Using PBE in Quantum ESPRESSO 7.5, I look for the pressure at which ZnCd2PbSe4 (P3m1) reaches a minimum direct gap of 1.047 eV, within 0.003 eV. Available settings: 0, 1.5, 3, 4.5 and 6 GPa. Calculations at other settings are not possible.

My first run is at 0 GPa. It gives 0.936 eV.

My first run used the setting at one end of the range, and its result came out too low. That leaves only settings on one side, so I ran 3 GPa next, which gives 1.020 eV.

From a straight line through the last two points, the target lies at roughly 4.0 GPa. I use 4.5 GPa and get 1.041 eV.

Right direction, but too short a step. I continue to 6 GPa and get 1.055 eV.

I found no setting that works. The target of 1.047 eV lies between the results for 4.5 GPa and 6 GPa, which are neighbours in the list, yet both miss the tolerance. Closest: 4.5 GPa, with 1.041 eV. Linear interpolation puts the target near 5.1 GPa.